# Finding the biaxial strain in the (0001) plane that gives GaAlAs2 (R3m) a chosen density

For GaAlAs2 (R3m), the question is which biaxial strain in the (0001) plane brings the density to 4.19 g/cm³ within 0.01 g/cm³. Calculations with PW91 in GPAW were used to find out. Only a fixed set of settings was available for the calculations, namely -1, 0, +1 and +2 %, so the answer has to be one of these.

The search began with a run at 0 %, giving 4.32 g/cm³. It is known that stretching a crystal usually lowers its density. As the result up to this point was too high, this pointed towards +1 %, which gave 4.25 g/cm³. A linear estimate from the last two runs puts the target at roughly +1.9 %, so the next run was at +2 %, the closest setting available. It gives 4.19 g/cm³. Since this is within the tolerance, the search stopped at this point, having taken three runs.